## Crystals that contain selenium with a chosen minimum direct gap

The task is to find, among 10 crystals that contain selenium, one with a minimum direct gap of 0.880 eV, within 0.030 eV. Candidates are calculated one by one with rVV10 in VASP 6.6.1. The crystal structures were relaxed beforehand with a different method, r2SCAN.

For each candidate the mean atomic mass is available in advance:

```
candidate	structure	mean atomic mass (u)
Ag3PSe4	Pmn2_1	83.8
Zn3TeSeS	Imm2	72.5
LaAg2BiSe2O2	P4mm	94.2
LuScAl2Se6	P2_1/c	74.8
TlAgSe	Pnma	130.4
Mg2ZnCdSe4	Cm	67.8
CdPbSeS	P3m1	107.7
Zn3CdSe2S2	R3m	66.3
K3NaSe2O8	P-3m1	30.4
BaZrSe3	Pnma	93.1
```

For crystals that contain selenium, a higher mean atomic mass mostly goes with a smaller minimum direct gap. We use this to pick the next candidate. Start with LuScAl2Se6. Result: 0.651 eV. Too low. Next comes a crystal with a lower mean atomic mass, Mg2ZnCdSe4 (67.8 u). Result: 1.223 eV. Draw a straight line through the last two results. The target falls at a mean atomic mass of roughly 72.0 u. Next: Zn3TeSeS, with 72.5 u. It gives 0.885 eV. This is the crystal that was sought.